Which of 9 crystals with the antifluorite structure has a bulk modulus of 203 GPa, within 4 GPa? The bulk modulus is calculated with r2SCAN in GPAW 26.7.0, one candidate at a time.

From earlier calculations, the mean nearest-neighbour distance is available for every candidate. These values are tabulated below.

| candidate | mean nearest-neighbour distance (Å) |
|---|---|
| Cd2Ge | 2.82 |
| Ga2Pt | 2.57 |
| Li2Se | 2.60 |
| Li2S | 2.47 |
| Li2Te | 2.83 |
| Zn2Ge | 2.58 |
| Sr2Si | 3.30 |
| Mg2Sn | 2.93 |
| Rh2As | 2.48 |

The selection was guided by earlier results for crystals with the antifluorite structure, according to which those with a larger mean nearest-neighbour distance mostly have a lower bulk modulus. The search begins with Li2Te, which gives 27 GPa. Too low. Next is Rh2As, whose mean nearest-neighbour distance is smaller (2.48 Å). Result: 202 GPa. This matches the target within the tolerance, and the search ends with this crystal.